The band gap is calculated with RPBE in Quantum ESPRESSO 7.5 for one candidate at a time, until one of 10 crystals of four elements gives 2.511 eV within 0.100 eV. Structures relaxed beforehand with PBE were used.

The candidates are listed with their known mean atomic mass.

```
candidate	structure	mean atomic mass (u)
KLaTi2O6	Amm2	37.0
LiInBiCl	P-6m2	91.5
YAlGaN3	Cc	37.9
RbTaCuN2	P-4m2	71.6
Hf2TeSO10	Pmc2_1	48.3
ScBiSeO2	I4mm	73.0
YGa3B4O12	R32	26.7
AlFeBi2O6	R3	59.7
Zn4TeSe2S	I-4	72.4
Ge2Sn2Pb3C3	P3m1	104.0
```

For crystals of four elements, earlier calculations indicate that the band gap is mostly smaller where the mean atomic mass is higher. Candidates are selected with this in mind.

A band gap of 0.000 eV is obtained for RbTaCuN2, the first candidate. This is too low, so a crystal with a lower mean atomic mass is taken next: YGa3B4O12, with 26.7 u. It gives 4.600 eV. A straight line through the last two points meets the target at a mean atomic mass of about 47.1 u. The nearest remaining crystal is Hf2TeSO10 (48.3 u), which gives 1.689 eV. The linear estimate based on the last two results is a mean atomic mass of 42.2 u. YAlGaN3, with 37.9 u, is the closest candidate left, and 2.556 eV is obtained. The crystal sought is thus identified after four runs.